### Matching a target elastic constant C44 within crystals that contain nickel

This section searches 12 crystals that contain nickel for an elastic constant C44 of 69.80 GPa, with a tolerance of 2.00 GPa. The elastic constant C44 is calculated for each candidate in turn, with MACE-MPA-0 in MACE 0.3.16.

The following values of volume per atom come from earlier calculations on the candidates.

```
candidate   structure  volume per atom (Å³)
Co2NiRu          P3m1                  11.8
Fe6CoNi5       P4/mmm                  11.4
CoNi2Cu           R3m                  11.2
HfZn5Ni        P4/mmm                  16.0
ZnNiBi2         P-3m1                  22.4
Ni7Si4          P-6m2                  11.6
Ni3IrSi4           R3                  11.9
ZrInNi2      P6_3/mmc                  16.3
Al3CoNiIr        P3m1                  12.6
CaCoNiAs2       I-4m2                  16.6
NiRu2Si2Ge     P4/mmm                  12.5
NiRuGe4          R-3m                  16.6
```

In earlier results for crystals that contain nickel, volume per atom and elastic constant C44 have mostly moved in opposite directions, a larger volume per atom going with a lower elastic constant C44. This helps decide which candidate to try.

The calculation for Ni3IrSi4, the first candidate, gives 63.46 GPa.

That is too low, so a crystal with a smaller volume per atom comes next: CoNi2Cu, whose volume per atom is 11.2 Å³. It gives 69.89 GPa.

Since the value is within the tolerance, this crystal is the answer, and no further crystals need to be checked.